### Choice of share of Au replaced by In to reach a specified lattice parameter a for Au (fcc)

This section determines, by LDA calculations in Quantum ESPRESSO, the share of Au replaced by In that brings the lattice parameter a of Au (fcc) to 4.0793 Å with a tolerance of 0.0020 Å. Only the settings 0, 3.7, 6.25 and 12.5 % are available for these runs.

At 0 %, the starting point, the result is 4.0451 Å. Next is 3.7 %, which gives 4.0534 Å. It was chosen because the first run, at an extreme of the range, gave a value below the target, so only one side of the range was left to search. Fitting a straight line to the last two results puts the target at roughly 15.2 %. The closest setting that can be used is 12.5 %, and it gives 4.0783 Å. That lies within tolerance of the target of 4.0793 Å, and the search stops after three runs.